# Finding the biaxial strain in the (0001) plane that gives TiSiC2 (R3m) a target minimum direct gap

Runs with r2SCAN in the unnamed plane-wave code are used to find the biaxial strain in the (0001) plane at which the minimum direct gap of TiSiC2 (R3m) equals 1.68 eV within 0.01 eV. Calculations are available only at the following settings: -2, -1, 0, +1 and +2 %.

The search begins at 0 %, with a result of 1.65 eV. The value is below the target, but the direction is not yet known, so we try -2 %. This gives 1.58 eV. From the last two runs, a linear estimate gives about +0.9 %. The closest available setting, +1 %, yields 1.68 eV. That falls within the tolerance, which ends the search. It took three runs in total.

The table below lists every run described above, in the order in which it was made.

```json
[
  {"strain (%)": 0, "minimum direct gap (eV)": 1.65},
  {"strain (%)": -2, "minimum direct gap (eV)": 1.58},
  {"strain (%)": 1, "minimum direct gap (eV)": 1.68}
]
```